This section looks for the biaxial strain in the (11-20) plane that gives WO3 (P6/mmm) a volume per atom of 14.46 Å³, allowing a tolerance of 0.04 Å³. The calculations were carried out with LDA in SIESTA. It should be said that runs could only be carried out at -1, 0, +1 and +2 %, and no intermediate settings were considered.

The search began with a run at 0 %, giving 14.71 Å³. It is known that stretching a crystal usually gives it more volume. As the result up to this point was too high, this pointed towards −1 %, which gave 14.47 Å³. This is within the tolerance, so the search ended here.